The question was which of 8 crystals of three elements had an elastic constant C44 of 15.8 GPa, within 2.0 GPa. I calculated the elastic constant C44 for one candidate at a time with PET-MAD-S 1.6 in UPET 0.3.1. The mean nearest-neighbour distance of each candidate was already known from earlier calculations:

\begin{tabular}{lrr}
\hline
candidate & structure & mean nearest-neighbour distance (Å) \\
\hline
VWN & P4/nmm & 2.1239 \\
SrNbO3 & cubic perovskite & 2.1867 \\
SiGeSn2 & P-4m2 & 2.6264 \\
Ge3Sn4C & P-43m & 2.4119 \\
Zn2AsI & R-3m & 2.7040 \\
In4SbP3 & P-43m & 2.6059 \\
Al2SbP & P4/mmm & 2.7160 \\
Li4AgI5 & I4/mmm & 2.9827 \\
\hline
\end{tabular}

Among crystals of three elements, earlier results showed mean nearest-neighbour distance and elastic constant C44 mostly moving in opposite directions: a larger mean nearest-neighbour distance usually meant a lower elastic constant C44. This guided the choice.

The search began with SrNbO3, for which I got 61.8 GPa.

The result was above the target, so the next candidate needed a larger mean nearest-neighbour distance. I chose Al2SbP (2.7160 Å), which gave 33.5 GPa.

Too high, so I moved to a larger mean nearest-neighbour distance and tried Li4AgI5, whose mean nearest-neighbour distance is 2.9827 Å. The result was 15.9 GPa.

Since that was close enough to 15.8 GPa, this crystal was the one sought.